## Pressure as a control on the minimum optical phonon frequency of Al2In (I4/mmm)

At which pressure does the minimum optical phonon frequency of Al2In (I4/mmm) come to 77.8 cm⁻¹, within 2.0 cm⁻¹? Calculations with PBEsol in VASP are used to answer this. Runs are possible at 0, 4, 8 and 12 GPa only, so the answer has to be one of these settings.

The search begins at 12 GPa, with a result of 87.1 cm⁻¹.

Starting at the edge of the range produced a result that was too high. The search therefore continues on the one remaining side with 8 GPa, for which the calculation gives 76.6 cm⁻¹.

That result lies close enough to 77.8 cm⁻¹, so no further run is needed.

Interpolation between the runs puts the setting for exactly 77.8 cm⁻¹ at about 8.46 GPa.